The task is to find, among 10 crystals that contain oxygen, one with a density of 4.177 g/cm³, give or take 0.200 g/cm³. Each candidate is calculated in turn with PET-OMAD-S in UPET. For every candidate, the mean atomic mass is already known:

```
candidate   structure  mean atomic mass (u)
CsO              Immm                  74.5
Ge2SnO6          C222                  40.0
BaWMoPbO8         I-4                  62.7
AlGa2Cu3O6       C2/m                  37.8
KAs4ClO6       P6/mmm                  39.2
Ba2TiTaO6       Fm-3m                  59.9
GeO2           P3_121                  34.9
ZrTiPb2O6        P4mm                  64.9
ZrSnPb2O6      P4/mmm                  72.0
Zr2HfTiO8         I-4                  44.7
```

Past calculations on crystals that contain oxygen point to a trend. A higher mean atomic mass mostly comes with a higher density. This guides the choice of candidates.

1. The first calculation is for AlGa2Cu3O6. It yields 5.928 g/cm³.
2. That is too high, so the next candidate should have a lower mean atomic mass. The choice is GeO2, whose mean atomic mass is 34.9 u. It gives 4.257 g/cm³.

The result falls within the tolerance. This is the crystal the search set out to find.